# Searching among crystals that contain germanium for a crystal with a chosen effective electron mass

Target for this search: an effective electron mass of 0.39 mₑ, within 0.01 mₑ, among 9 crystals that contain germanium. Candidates are calculated in turn with rSCAN in GPAW. The crystal structures used here had been relaxed beforehand with r2SCAN.

From earlier calculations, band gap is already known for each candidate:

| candidate | band gap (eV) |
|---|---|
| Na3AgGe2S6 (P1) | 1.90 |
| NaAgGeS3 (P2_1) | 1.82 |
| CsKGe2I6 (R3m) | 1.18 |
| Al2GeSe (I-42d) | 1.53 |
| GeO2 (P6_222) | 3.92 |
| Y2SiGeO7 (Cm) | 5.12 |
| Hf3Ge3N8 (P-6) | 2.04 |
| CsGeI3 (R3m) | 1.13 |
| Ge3Sn3N8 (P-6) | 1.17 |

Guiding the choice is a rule from earlier results for crystals that contain germanium: a larger band gap mostly comes with a larger effective electron mass.

Starting with Na3AgGe2S6, the calculation gives 0.37 mₑ.

Since the result is too low, Hf3Ge3N8 is chosen next for its larger band gap of 2.04 eV, and it gives 0.33 mₑ.

Against the rule of thumb, Hf3Ge3N8 lands further from the target, which shows that band gap alone does not decide. The search continues. Since the result is too low, GeO2 is chosen next for its larger band gap of 3.92 eV, and it gives 0.39 mₑ.

The search is complete after three runs, since this crystal meets the target.